## Picking one of the crystals that contain gallium by its minimum direct gap

The task is to find which of 13 crystals that contain gallium reaches a minimum direct gap of 1.7 eV ±0.1 eV. Candidates are run one by one with G0W0@PBE in VASP 6.6.1. Geometries come from an earlier relaxation with r2SCAN.

The table gives the mean atomic mass, known beforehand for all candidates.

```
candidate,structure,mean atomic mass (u)
Ga4As3P,Amm2,67
YGa2BN4,P3m1,37
GaCuSeS,Pmm2,61
Ga2HgTe4,I-4,121
GaTlS2,I4/mcm,85
SrGaSiH,P3m1,47
GaN,wurtzite,42
AlGaBN3,P3m1,25
Al3GaO6,R-3,25
YGaIn2N4,Pm,56
Ga2InP3,P3m1,58
GaTlTe2,I4/mcm,132
YScGaN3,Imm2,41
```

Going by past results for crystals that contain gallium, those with a higher mean atomic mass mostly show a smaller minimum direct gap, and the candidate is chosen accordingly. Starting with YScGaN3: 2.5 eV. Too high. A higher mean atomic mass should help, so YGaIn2N4 (56 u) comes next and yields 1.3 eV. Joining the last two results by a straight line, the target falls at a mean atomic mass of about 51 u. Next is SrGaSiH, at 47 u: 1.7 eV. It matches 1.7 eV, which ends the search after three runs.